Which thickness of a film with (010) faces gives Li2Ga2Se3S (Cm) a mean nearest-neighbour distance of 2.335 Å? A deviation of up to 0.001 Å is accepted. The mean nearest-neighbour distance is calculated with PBEsol in GPAW. The choice of setting is limited to 3.9, 5.9, 7.9 and 9.8 Å.

A first calculation at 9.8 Å gives 2.354 Å. The value from the first run is too high. That run used an extreme setting, so every remaining setting lies on one side. We try 5.9 Å next and get 2.345 Å. The direction was right, the step too small. Next is 3.9 Å, which gives 2.335 Å. This is within the tolerance. The search ends.